The aim of this part of the work was to locate the biaxial strain in the (100) plane for which the density of YSc2N3 (C2/m) equals 4.80 g/cm³ within a tolerance of 0.01 g/cm³. The calculations were carried out with r2SCAN in VASP 6.6.1. Since runs are possible only at 0, +1, +2 and +3 %, the answer is restricted to these values.

An initial calculation at +3 % yields 4.66 g/cm³. It is known that stretching a crystal usually lowers its density. As the current result was too low, this pointed to +2 % as the next setting, and the run there gave 4.73 g/cm³.

The straight line defined by the last two results crosses the target at approximately +1.0 %, so the next run was made at +1 %, the nearest available setting. It yields 4.80 g/cm³. This is close enough to the target of 4.80 g/cm³ to fall within the tolerance, which ended the search.